Search among films with (110) faces for a target ionisation energy

The aim was to find which of 11 films with (110) faces had an ionisation energy of 5.14 eV, within 0.10 eV. The ionisation energy was calculated for one candidate at a time with HSE03 in VASP. All crystal structures came from an earlier relaxation with PBE. The band gap of each candidate was known from earlier calculations and is listed below.

```
candidate      crystal structure    film  band gap (eV)
TiS2(110)                 Pca2_1  12.7 Å            1.2
InSb(110)            zinc blende   4.7 Å            1.5
ScInN2(110)               P4/mmm   9.2 Å            0.6
GaSb(110)            zinc blende  17.6 Å            0.8
BN(110)              zinc blende   9.0 Å            3.4
GePbSe2(110)              P4/mmm   9.0 Å            0.9
Mg2As2O7(110)               C2/m  15.5 Å            4.8
RbKIBr(110)               P4/mmm   3.5 Å            4.7
YScN2(110)                P4/mmm   7.1 Å            0.9
Ga2SbP(110)               Pmn2_1  10.7 Å            1.3
ZnGeP2(110)                I-42d   7.8 Å            1.2
```

Earlier results for films with (110) faces showed that those with a larger band gap mostly had a higher ionisation energy. This guided the choice of candidates.

The first calculation, for Mg2As2O7(110), gave an ionisation energy of 8.74 eV. This was too high, so a crystal with a smaller band gap came next: GePbSe2(110), with a band gap of 0.9 eV. It gave 4.73 eV. The straight line through the two latest results met the target at a band gap of about 1.3 eV, and Ga2SbP(110), at 1.3 eV, was the nearest candidate left. It gave 5.13 eV. This was the crystal that had been looked for, and the search ended after three runs.